**Searching crystals that contain oxygen for a target minimum direct gap**

We seek a crystal among 11 crystals that contain oxygen with a minimum direct gap of 1.59 eV, within 0.10 eV. The minimum direct gap is computed for one candidate at a time. The calculations use r2SCAN+SOC in the unnamed plane-wave code. All structures had been relaxed with PBE before this step. The mean atomic mass is known for all candidates. The table gives it.

| candidate | mean atomic mass (u) |
|---|---|
| InGaZnO4 (R3m) | 44.8 |
| CaGa4O7 (C2/c) | 35.9 |
| WPbO4 (I4_1/a) | 75.8 |
| ZrHfSiGeO8 (I-4) | 41.5 |
| LiAuO (I4/mmm) | 73.3 |
| NbAlO4 (C2/m) | 30.6 |
| ZrSiO4 (P2/c) | 30.6 |
| Si2SnO6 (C222) | 30.1 |
| HfSi2O6 (C222) | 36.7 |
| Si2GeO6 (C222) | 25.0 |
| LiLaTiO4 (P4/nmm) | 36.8 |

The choice rests on earlier results for crystals that contain oxygen. There, a higher mean atomic mass mostly comes with a smaller minimum direct gap.

The first candidate is CaGa4O7. Its minimum direct gap comes out as 3.07 eV. The value is too high. We choose ZrHfSiGeO8, whose mean atomic mass is higher, at 41.5 u. It returns 4.76 eV. The value for ZrHfSiGeO8 moved further from the target. The tendency with mean atomic mass does not hold here. The search proceeds. With the result above the target, the next choice is LiAuO, which has a higher mean atomic mass of 73.3 u. Its result is 1.54 eV. That is the crystal we wanted. The search took three runs.